### AlN (wurtzite): setting the volume per atom by changing the strain along [0001] under uniaxial stress

At which strain along [0001] under uniaxial stress does the volume per atom of AlN (wurtzite) reach 10.510 Å³, within 0.005 Å³? Calculations with PBEsol in Quantum ESPRESSO answer this. Only the values -0.5, 0, +0.5 and +1 % can be sampled in the calculations.

We start at +1 %. The result is 10.542 Å³.

The value is too high at this point. We moved to 0 %, since stretching a crystal usually gives it more volume. The new value is 10.479 Å³.

A straight line through the last two runs reaches the target at about +0.49 %. The nearest available setting is +0.5 %, which gives 10.510 Å³.

The result is within the tolerance, so the search stops. In total we made three runs.